Determination of the volume per atom at which Se (bcc) attains a specified pressure

The aim is a pressure of 0.0 GPa (tolerance 0.7 GPa) for Se (bcc), to be reached by adjusting the volume per atom. All runs are carried out with the unnamed plane-wave code at the BLYP level. Only the settings 19.968, 22.691, 23.599 and 25.414 Å³ can be used for runs.

The search is begun at 25.414 Å³, where −4.6 GPa is found.
So far the value is too low. It is known that a smaller volume means a higher pressure, and the search is therefore moved to 22.691 Å³, where 0.1 GPa results.
Accordingly, 22.691 Å³ is the setting sought, with a value of 0.1 GPa.